The aim is to find, among 9 crystals that contain phosphorus, one with a minimum direct gap of 1.2 eV within 0.1 eV. Candidates are calculated one at a time with PBE+D3 in GPAW 26.7.0. The structures used were those relaxed previously with PBE, a separate method. The mean atomic mass is already known for each candidate and is listed below.

| candidate | structure | mean atomic mass (u) |
|---|---|---|
| Ga6SbAs4P | R3 | 72.56 |
| Al6As5P | Cm | 47.29 |
| GaInAsP | R3m | 72.61 |
| GaP | zinc blende | 50.35 |
| CsPH2O4 | P2_1 | 28.74 |
| AlGa5P6 | Cm | 46.79 |
| InBSbP | P3m1 | 69.59 |
| Ga3As2P | Imm2 | 65.00 |
| AlGaTlP3 | Imm2 | 65.67 |

Previous calculations on crystals that contain phosphorus show a tendency for the minimum direct gap to be smaller when the mean atomic mass is higher, and this informs the selection. The first candidate is InBSbP, whose minimum direct gap comes out as 0.4 eV. The result falls short of the target, so the search turns to a lower mean atomic mass. With Ga3As2P, whose mean atomic mass is 65.00 u, the value is 0.6 eV. From a straight line through the last two points, a mean atomic mass of about 51.23 u is expected to meet the target. GaP comes closest at 50.35 u and gives 1.7 eV. The search ends here without a match. On the results so far and the rule guiding the search, the sought crystal should have a mean atomic mass between 50.35 u and 65.00 u, but none of the untried candidates falls in that range. The nearest result was that of GaP, at 1.7 eV.